## The minimum direct gap across crystals of four elements: a search for one value

Which of 14 crystals of four elements has a minimum direct gap of 1.58 eV, within 0.06 eV? We calculate the minimum direct gap with r2SCAN+rVV10 in VASP, one candidate at a time. The calculations start from crystal structures that PBE+D3(BJ) has already relaxed. For each candidate, the table gives the known mean atomic mass.

```
candidate           mean atomic mass (u)
AlB3P2N2 (Imm2)                       19
Ta2PdBr3N3 (Cm)                       83
ZrPtSe2S2 (Pm)                        85
WMo3Se3S5 (Pm)                        72
AgPH2O2 (C2/m)                        29
W2Mo2TeSe7 (Pm)                      103
Ga6In2TeSe7 (P3m1)                    83
Sc2Sb2Te3S3 (C2/m)                    81
InSb3Te3Se3 (R3m)                    110
WMo3Se2S6 (P3m1)                      68
Sb2SeSI2 (Pmn2_1)                    101
ScBi2SbSe6 (R3m)                     106
ScSbTe2Se (R3m)                      100
TaVMo2O11 (R3m)                       40
```

Among crystals of four elements, a higher mean atomic mass mostly goes with a smaller minimum direct gap, according to earlier results. This guides our next pick. We begin the search with AgPH2O2 and obtain 2.97 eV. Since the value lies above the target, we move to a higher mean atomic mass and take ZrPtSe2S2, at 85 u. It yields 0.82 eV. Joining the last two results with a straight line, we expect the target near a mean atomic mass of 65 u. The nearest candidate left is WMo3Se2S6, with 68 u. It yields 0.95 eV. We need a higher value, so we choose TaVMo2O11, with a lower mean atomic mass of 40 u. Its result is 1.55 eV. So this is the crystal we want. The search takes four runs in total.